We determine the strain along [100] under uniaxial stress at which the band gap of Ge4Te3Se (Pm) reaches 0.413 eV to within 0.008 eV, using rev-vdW-DF2 calculations performed with VASP. The set of settings at which runs were possible comprises -1.6, -0.8, 0, +0.8 and +1.6 % and no others.

At +0.8 %, the first result is 0.285 eV. This value is too low, and since a single run does not indicate the direction of change, a second run is made at -0.8 %. It gives 0.378 eV.

The straight line through the preceding two runs meets the target at roughly -1.40 %. At the nearest available setting, -1.6 %, the result is 0.413 eV. The value thus meets the target of 0.413 eV within the stated tolerance, and the search ends here after three runs.